Sought: the strain along [0001] under uniaxial stress that gives MgPb2TeSe2 (P-3m1) a band gap of 0.262 eV, within 0.007 eV. All runs were made with PBEsol in VASP 6.6.1. No settings other than 0, +0.8, +1.6 and +2.4 % were considered in the calculations.

At +0.8 %, the first run yields 0.306 eV.

As the value is too high and a single run gives no direction, a further run at +2.4 % is required. It gives 0.210 eV.

By a linear estimate from the last two runs, the target lies at about +1.53 %. The run is made at the nearest available setting, +1.6 %, and gives 0.259 eV.

The deviation from the target is within the tolerance. The search was therefore closed.